Screening crystals that contain gallium for a chosen value of estimated Vickers hardness

Among 9 crystals that contain gallium, we look for one whose estimated Vickers hardness is 3.8 GPa, allowing 0.3 GPa. Each candidate's estimated Vickers hardness is calculated in turn using PET-OMAD-S in UPET 0.3.1.

From earlier calculations, the formation energy of each candidate is already known, and the values are listed below.

```
candidate,formation energy (eV/atom)
GaAlSb2 (P3m1),-0.115
Ga3InN4 (P-43m),-0.417
Ga6Sb5As (Cm),-0.141
AlGaInAs3 (P3m1),-0.287
Al3Ga3Sb2P4 (Cm),-0.337
Al4GaP5 (R3m),-0.535
GaInN2 (I-42d),-0.287
Al3Ga3InAs7 (Cm),-0.338
Al4GaIn2Sb7 (Imm2),-0.099
```

To decide which candidate to try, we rely on earlier results for crystals that contain gallium, in which those with a higher formation energy mostly have a lower estimated Vickers hardness.

The search starts with Ga6Sb5As, for which the result is 4.2 GPa.

The result is too high, so we pick GaAlSb2, which has a higher formation energy of -0.115 eV/atom. Its calculation gives 4.0 GPa.

The search is thus finished after two runs, since this crystal is the one we set out to find.